Which of 12 crystals that contain magnesium has a band gap of 1.896 eV, within 0.090 eV? The band gap is calculated with WC in GPAW 26.7.0 for one candidate at a time. All calculations start from structures relaxed beforehand with r2SCAN.

The mean atomic mass of each candidate is already known and is listed below.

| candidate | structure | mean atomic mass (u) |
|---|---|---|
| MgCdTeS | P3m1 | 74 |
| Mg2CdSe2S | Cmc2_1 | 59 |
| BaMg2P2 | I4/mmm | 50 |
| BaMg2Sb2 | I4/mmm | 86 |
| Mg3Zn3Se4S2 | P-4m2 | 54 |
| MgB2H8 | P4_2nm | 5 |
| Mg2GaAgS4 | Pmn2_1 | 44 |
| Mg2FeH6 | Fm-3m | 12 |
| Mg6TeSe3S2 | P3m1 | 48 |
| Mg2ScNbO6 | P4/mmm | 28 |
| MgGeBi2 | I-42d | 129 |
| MgW2O6 | P-31m | 54 |

Within crystals that contain magnesium, earlier results link a higher mean atomic mass to a smaller value of band gap in most cases. The candidates are chosen accordingly.

1. Starting with BaMg2Sb2, the band gap is found to be 0.406 eV.
2. This result is too low, so the next candidate has a lower mean atomic mass: BaMg2P2, with 50 u. It gives 0.632 eV.
3. The result lies below the target. The search therefore moves to Mg2FeH6, whose mean atomic mass is lower at 12 u, and obtains 1.851 eV.

This is the crystal that was looked for, and the search ends.